The task is to find the biaxial strain in the (100) plane at which MgZn3O4 (I-42m) has an in-plane stress of 0.8 GPa, allowing a deviation of 0.2 GPa. To do so, we perform calculations with PET-OMat-S in UPET. The available settings are limited to -1.5, -0.75, +0.75 and +1.5 %, and the answer must be sought among these.

We begin at -1.5 % and obtain -1.7 GPa.

The current value is too low. From physics we expect the following: more stretching needs more tensile stress. Following this, we continue with +0.75 % and obtain 0.8 GPa.

The result meets the target of 0.8 GPa within the tolerance, and no further runs are needed.